At which strain along [100] under uniaxial stress does the volume per atom of FeCoNi2B4 (Pm) reach 7.909 Å³, within 0.008 Å³? Calculations with MACE-MPA-0 in MACE are used to find out. Runs can be done only at -3, -1.5, 0, +1.5 and +3 %, and at no other settings.

The first run, at 0 %, gives 7.859 Å³. +3 % comes next, because the value is too low and stretching a crystal usually gives it more volume. This run gives 7.949 Å³. By a linear estimate from the last two points, the target sits at about +1.7 %. The run at +1.5 %, the closest available, gives 7.903 Å³. That is within tolerance of the target, so the search stops here after three runs.